Which pressure gives NbS (NiAs type) the lattice parameter a we want

Take NbS (NiAs type). Which pressure gives it a lattice parameter a of 3.282 Å, to within 0.004 Å? We'll find out by running PET-MAD-S 1.6 in UPET. The choices are 0, 2.5, 5 and 7.5 GPa. Those are the only settings we can run.

The first run is at 0 GPa, and it gives 3.291 Å. Our value is too high. Because pressure usually shortens the lattice parameters, the next step is 5 GPa. It gives 3.254 Å. The target is caught between 0 GPa and 5 GPa. We go to 2.5 GPa, between the two, and get 3.272 Å. Between 0 GPa and 2.5 GPa there is nothing else to try. The target 3.282 Å lies between them, yet both results miss the tolerance. We report 0 GPa, with 3.291 Å, as the closest. A straight line between the two suggests 1.2 GPa.